This section looks at the lattice parameter c of AgAu2Pt3 (Amm2). We look for the share of Pt replaced by Pd where it equals 14.57 Å, within 0.01 Å. All runs use PBEsol in the unnamed plane-wave code. Only the following settings are possible for the runs: 0, 33.3, 66.7 and 100 %.

We start at 66.7 %. The result is 14.53 Å. The value is too low. With only one run, we do not know which direction helps. We try 100 % next and get 14.57 Å. That is close enough to the target of 14.57 Å. The search stops here.